## Finding a match for a specified effective hole mass among crystals that contain gallium

To find a crystal among 13 crystals that contain gallium whose effective hole mass equals 0.12 mₑ within 0.02 mₑ, we calculated the effective hole mass candidate by candidate using r2SCAN in the unnamed plane-wave code.

Values of the band gap for all candidates are available from earlier calculations and are listed below.

| candidate | band gap (eV) |
|---|---|
| AlGaIn2Se4S2 (P1) | 0.52 |
| Al2Ga4As3P3 (P3m1) | 1.44 |
| Al2Ga2InAs5 (Imm2) | 1.18 |
| AlGaSbP (P3m1) | 0.69 |
| Ga2CuAgTe2S2 (C2) | 0.77 |
| AlGa4InAs6 (Cm) | 1.00 |
| AlGa2In3As6 (P1) | 0.66 |
| Al2GaBSb2As2 (Cm) | 0.46 |
| Al4GaN5 (I-4) | 3.96 |
| Sc2AlGaN4 (Cm) | 1.41 |
| ScGaCu2S4 (I-42m) | 1.26 |
| NaLiGa2Se4 (C222_1) | 2.43 |
| Ga6Sb4AsP (Cm) | 0.44 |

Earlier results for crystals that contain gallium show that those with a larger band gap mostly also have a larger effective hole mass, and this trend guided the choice among the candidates.

The initial calculation, for NaLiGa2Se4, gives 0.65 mₑ. As the value lies above the target, the search continued with AlGa4InAs6, which has a smaller band gap of 1.00 eV and gives 0.14 mₑ. Its value matches the target of 0.12 mₑ within the tolerance, so this is the crystal that was sought.